# Dependence of the volume per atom of Ga2SbAs (P-4m2) on biaxial strain in the (110) plane

Calculations with SCAN in VASP were used to establish at which biaxial strain in the (110) plane the volume per atom of Ga2SbAs (P-4m2) comes to 25.71 Å³, with a tolerance of 0.05 Å³. The runs are restricted to the settings -1.6, -0.8, 0, +0.8 and +1.6 %.

At −1.6 %, the first calculation yielded 25.20 Å³. As the result is too low and stretching a crystal usually gives it more volume, the search was moved accordingly. With −0.8 %, 25.48 Å³ was obtained. A straight line through the last two runs reaches the target at about −0.14 %. The nearest available setting, 0 %, gave 25.73 Å³. This lies within the tolerance, and the search was completed.